## Finding the biaxial strain in the (001) plane that gives ScAlN2 (P4/mmm) a set volume per atom

PBEsol calculations in VASP are used to find the biaxial strain in the (001) plane at which ScAlN2 (P4/mmm) has a volume per atom of 10.27 Å³, to within 0.03 Å³. Only the settings -2.4, -1.2, 0, +1.2 and +2.4 % are open for runs.

At 0 % the calculation gives 9.95 Å³. Current value: too low. It is known that stretching a crystal usually gives it more volume. This points to +1.2 % as the next setting, and it gives 10.11 Å³. The last two points put the target near +2.4 % on a straight line. Run at +2.4 %, the nearest available, gives 10.28 Å³. This is within the tolerance, so the search ends.